# A search over crystals that contain lutetium for a given electron–phonon coupling constant

We want to find, among 9 crystals that contain lutetium, one with an electron–phonon coupling constant of 0.50, give or take 0.01. I calculate the electron–phonon coupling constant with r2SCAN in the unnamed plane-wave code for one candidate after the other.

The table below lists the Fermi velocity for each candidate, taken from earlier calculations.

\begin{tabular}{lrr}
\hline
candidate & structure & mean Fermi velocity (×10⁵ m/s) \\
\hline
LuB2 & P6/mmm & 7.269 \\
LuAg & CsCl type & 6.537 \\
LuAu2 & I4/mmm & 7.547 \\
LuPt3 & Cu3Au type & 4.169 \\
LuH2 & fluorite & 7.690 \\
LuS & rock salt & 9.730 \\
LuIn3 & Cu3Au type & 8.307 \\
LuZrN2 & R-3m & 8.360 \\
LiLu & CsCl type & 3.752 \\
\hline
\end{tabular}

What helps here is that, for crystals that contain lutetium, earlier results show a higher Fermi velocity mostly going with a larger electron–phonon coupling constant. I picked candidates on that basis.

The first candidate was LuAu2, with an electron–phonon coupling constant of 0.18. Too low, so the search moved to a higher Fermi velocity. The next candidate, LuS with 9.730 ×10⁵ m/s, gave 0.89. A linear estimate from the last two results points to a Fermi velocity of about 8.531 ×10⁵ m/s. I took LuZrN2, the nearest of those left with 8.360 ×10⁵ m/s, and got 0.50. Since that is close enough to 0.50, this crystal is the one the search was meant to find, and the search ends after three runs.